Below, 12 crystals that contain aluminium are examined one at a time until one has a bulk modulus within 5.00 GPa of 155.37 GPa. Each bulk modulus is calculated with PET-OMat-S in UPET. The formation energy of each candidate is known from earlier calculations and is listed below.

| candidate | formation energy (eV/atom) |
|---|---|
| Al3NiCuRh (Amm2) | -0.65 |
| ScAlAs2 (P3m1) | -0.62 |
| AlGa4InSb6 (Cm) | -0.13 |
| AlNi (CsCl type) | -0.66 |
| AlH3 (Fd-3m) | -0.04 |
| Al8SbAs7 (Pm) | -0.42 |
| AlInB2N4 (P-4m2) | -0.49 |
| Ta4AlInC2 (P-6m2) | -0.49 |
| Al7Sb3AsP3 (P1) | -0.37 |
| Al2CuAg (R3m) | -0.04 |
| Y2AlInN4 (P3m1) | -1.00 |
| SrCaAl7Ge (P4mm) | -0.24 |

In earlier results for crystals that contain aluminium, the bulk modulus was mostly lower when the formation energy was higher. The next candidate is chosen with this in mind. First we calculate SrCaAl7Ge, which gives 55.34 GPa. The value lies below the target. The next candidate, AlNi, has a lower formation energy of -0.66 eV/atom and yields 157.63 GPa. The search therefore ends with this crystal.